# A worked search through crystals of space group R3 for a given formation energy

The question is which of 10 crystals of space group R3 has a formation energy of -0.57 eV/atom, within 0.09 eV/atom. It is answered by calculating the formation energy of the candidates one by one, with PBE in GPAW 26.7.0.

For each candidate, the mean nearest-neighbour distance has been calculated before. The values are as follows.

```
candidate,mean nearest-neighbour distance (Å)
MgZnSn2O6,2.0559
Nb3V3GaGe,2.5423
TaMnMoP3,2.4190
LuY3O6,2.2238
Li2NbBiS6,2.4600
Ru4SiGe3,2.4440
Ru4SiSn3,2.5350
In8AsP7,2.5576
ZrHfMo4N6,2.2060
HfTiCd2O6,2.0379
```

Earlier results for crystals of space group R3 show that those with a larger mean nearest-neighbour distance mostly have a higher formation energy. This is used to guide the choice of the next candidate.

The calculation is first made for In8AsP7, giving -0.12 eV/atom. A smaller mean nearest-neighbour distance should bring the value down, so Li2NbBiS6 is chosen, with 2.4600 Å. Its result is -0.60 eV/atom. With this crystal the target is reached, so no further candidates need to be calculated.